## Target lattice parameter c for HfTa3O8 (R-3): a scan over pressure

At which pressure does HfTa3O8 (R-3) have a lattice parameter c of 8.546 Å, to within 0.006 Å? We address this with SevenNet-0 calculations in SevenNet 0.13.0. Runs were possible only at the settings 0, 1.5, 3 and 4.5 GPa.

We begin at 0 GPa. The result is 8.564 Å. The result so far is too high. It is known that pressure usually shortens the lattice parameters. The next run therefore uses 3 GPa. It gives 8.502 Å. A linear estimate from the last two points puts the target near 0.9 GPa. We run at 1.5 GPa, the closest setting available. The result is 8.532 Å. The target of 8.546 Å is not reached within the tolerance by any available setting. It lies between the results of the neighbouring settings 0 GPa and 1.5 GPa. The nearer result is 8.532 Å, obtained with 1.5 GPa. A linear estimate places the target at about 0.8 GPa.